Searching among crystals of space group P-3m1 for a given formation energy

Calculations with r2SCAN, carried out in VASP 6.6.1 for one candidate after another, are used to find which of 9 crystals of space group P-3m1 has a formation energy of -2.49 eV/atom within 0.09 eV/atom. Each candidate has a mean nearest-neighbour distance known from earlier calculations. These values appear in the following table.

| candidate | mean nearest-neighbour distance (Å) |
|---|---|
| Pb3Se2S | 3.04 |
| CaMg2S3 | 2.65 |
| Zr2P2S | 2.62 |
| MgHfIn2O6 | 2.09 |
| La2O3 | 2.44 |
| VMoN2 | 2.09 |
| SbAs2Te2S | 2.87 |
| La3ZnAg2 | 3.24 |
| Sr2CaS3 | 2.95 |

Among crystals of space group P-3m1, a larger mean nearest-neighbour distance has mostly gone together with a higher formation energy in earlier results, and the search makes use of this. Calculated first, Pb3Se2S has a formation energy of -0.68 eV/atom. The result lies above the target. The next candidate therefore has a smaller mean nearest-neighbour distance, namely Zr2P2S at 2.62 Å, and gives -1.08 eV/atom. Since the value exceeds the target, the search moves to MgHfIn2O6, whose mean nearest-neighbour distance of 2.09 Å is smaller. Its result is -2.49 eV/atom. The crystal sought is therefore this one, found within the tolerance of the target after three runs.